The target was a strain normal to the plane of −1.143 % for Rh3Si2 (P-3m1), within 0.300 %, reached by varying the biaxial strain in the (0001) plane. The calculations used r2SCAN in VASP. Runs were possible only at -2, -1, +1 and +2 %.

The search started at +2 %, which gave −2.125 %. The value so far was too low. Since a crystal that is stretched in a plane usually gets thinner across it, the next run used +1 %, which gave −1.138 %. The result fell inside the tolerance, so no further runs were made. The search took two runs. Between the runs, −1.143 % itself corresponded to about +1.01 %, by interpolation.